We want the strain along [111] under uniaxial stress that brings the density of Ge (diamond) to 5.29 g/cm³, allowing 0.01 g/cm³ either way. Calculations with rSCAN in VASP settle this. We can only run the calculation at -2.4, -1.2, 0, +1.2 and +2.4 %.

The first run, at 0 %, gives 5.24 g/cm³. With the value too low at this point, the physics helps: stretching a crystal usually lowers its density. Following that, the next setting is -1.2 %, which gave 5.29 g/cm³. With that, the result is within the tolerance and the search is done.